PBEsol calculations in the unnamed plane-wave code locate the pressure that gives AuSn (NiAs type) a basal-plane Drude plasma energy of 7.758 eV, within 0.007 eV. The available runs cover 0, 2, 4 and 6 GPa and no settings in between.

Starting at 4 GPa, the result is 7.715 eV. That lies below the target. One run cannot show which way to move, so the next run goes to 2 GPa and gives 7.673 eV. A linear estimate from the last two results points to roughly 6.0 GPa, so the next run goes to 6 GPa, the closest available setting, and returns 7.755 eV. This lies within the tolerance around the target of 7.758 eV, so the search stops after three runs.